### Finding the pressure that gives TaV2BiO10 (Pm) a chosen lattice parameter a

At which pressure does the lattice parameter a of TaV2BiO10 (Pm) come to 3.96 Å, within 0.01 Å? This is answered with PET-OMat-S in UPET 0.3.1. The available runs are limited to 0, 2, 4 and 6 GPa.

The first run, at 2 GPa, gives 3.98 Å. The result so far is too high. Since pressure usually shortens the lattice parameters, the next setting is 6 GPa. It gives 3.92 Å. A straight line through the last two points crosses the target at about 3.3 GPa. The run at 4 GPa, the nearest setting, gives 3.95 Å. This lies close enough to the target of 3.96 Å. The search stops after three runs.